**Selecting one of the crystals of three elements by its mean nearest-neighbour distance**

To find a mean nearest-neighbour distance of 2.6704 Å, within 0.0300 Å, among 10 crystals of three elements, I ran LDA calculations in GPAW for one candidate after another. Below, the candidates are listed with their mean atomic mass, known in advance.

| candidate | structure | mean atomic mass (u) |
|---|---|---|
| Si4GeC | Imm2 | 33 |
| Li2AgPd | Heusler | 57 |
| Tl3CoAu | P3m1 | 174 |
| TiHg2Se4 | I-4 | 109 |
| BeSnP2 | I-42d | 47 |
| InB3N4 | P-43m | 25 |
| TaAsI | P-6m2 | 128 |
| SnPbSe2 | R-3m | 121 |
| KNbO3 | Amm2 | 36 |
| AlGa3P4 | Amm2 | 45 |

Earlier results for crystals of three elements show that those with a higher mean atomic mass mostly also have a larger mean nearest-neighbour distance, and this is used to guide the choice of candidates.

Starting with TiHg2Se4, the result is 2.4560 Å.

That is too low, so the next candidate should have a higher mean atomic mass: TaAsI, at 128 u. It gave 2.6859 Å.

This is the crystal in question, and the search ends after two runs.